This entry determines, by PBEsol calculations in the unnamed code, the pressure at which Ru (Pm-3m) attains a volume per atom of 15.21 Å³ within 0.01 Å³. Calculations can be done at -2, -1, 0, 0.3, 0.7, 1.5, 3, 5, 7.5 and 10 GPa and at no other settings.

I start at 0 GPa and obtain 15.27 Å³.

So far the result is too high. It is known that pressure lowers the volume per atom. This points me to 1.5 GPa, and that run gives 15.17 Å³.

The linear estimate through the last two points is 0.90 GPa. Taking the nearest available setting, 0.7 GPa, I obtain 15.21 Å³.

The result falls inside the tolerance, and I stop the search at this point.